### Matching a required effective hole mass within crystals that contain aluminium

This section searches 12 crystals that contain aluminium for an effective hole mass of 0.827 mₑ, with a tolerance of 0.050 mₑ. Each candidate is calculated in turn with r2SCAN using the unnamed plane-wave code. Earlier calculations provide the band gap for all candidates. These values are collected below.

| candidate | structure | band gap (eV) |
|---|---|---|
| Ti2AlPt2P | R3m | 0.88 |
| SrAlGaSe4 | P4/nbm | 2.29 |
| AlB2SbAsP | Cm | 0.57 |
| AlGa4P5 | I-4m2 | 1.85 |
| ScAlGa2O6 | P-6m2 | 3.30 |
| AlGa7N8 | Cm | 2.64 |
| LuAlGa2O6 | R3 | 4.26 |
| Al3Ga2AsP4 | R3m | 1.73 |
| ScAlGa2N4 | P-42m | 3.00 |
| Al2Ga3InSb6 | Cm | 0.39 |
| Al3GaInP5 | R3m | 1.46 |
| Al7Sb4As3 | Cm | 1.18 |

The choice of candidates is guided by earlier results for crystals that contain aluminium, in which a larger band gap mostly coincides with a larger effective hole mass. The calculation for LuAlGa2O6, taken first, yields 2.740 mₑ. This result is too high, so the next candidate has a smaller band gap: Al7Sb4As3, with 1.18 eV. It gives 0.326 mₑ. The last two results, joined by a straight line, point to a band gap of about 1.82 eV. AlGa4P5, with 1.85 eV, is the closest remaining candidate and gives 0.255 mₑ. The value for AlGa4P5 departs from the expected trend and moves away from the target. This shows that the band gap is not the sole influence. The search continues. Because the result is too low, AlGa7N8 is calculated next. Its band gap of 2.64 eV is larger, and it yields 0.481 mₑ. The result lies below the target. The search therefore moves to ScAlGa2O6, whose band gap is larger at 3.30 eV, and obtains 0.800 mₑ. This crystal fulfils the condition, which concludes the search.